Using PBE in GPAW, calculate the minimum direct gap of 8 crystals of four elements one by one until one comes to 0.153 eV within 0.030 eV. All crystal structures had first been relaxed with r2SCAN+D3(BJ).

Before starting, the mean atomic mass of each crystal is available, as follows.

```
candidate   structure  mean atomic mass (u)
Mo4Te3SeS4         Pm                 81.15
BiSbTe2Se      P2_1/m                132.98
TiPt2Se4S2         Cm                 90.89
WMoSe2S2         P3m1                 83.64
WMo3Se2S6          Cm                 68.50
Zr2Sn2SeS7       P3m1                 60.27
ZrPtSe2S2          Pm                 84.73
HfPtSe2S2        P3m1                 99.27
```

Earlier results for crystals of four elements show that those with a higher mean atomic mass mostly have a smaller minimum direct gap. Used this to choose the next candidate. First candidate: WMoSe2S2, minimum direct gap 1.383 eV. The value is too high, so the next pick has a higher mean atomic mass. BiSbTe2Se, with 132.98 u, gives 0.147 eV. This crystal meets the target of 0.153 eV. Search ended after two runs.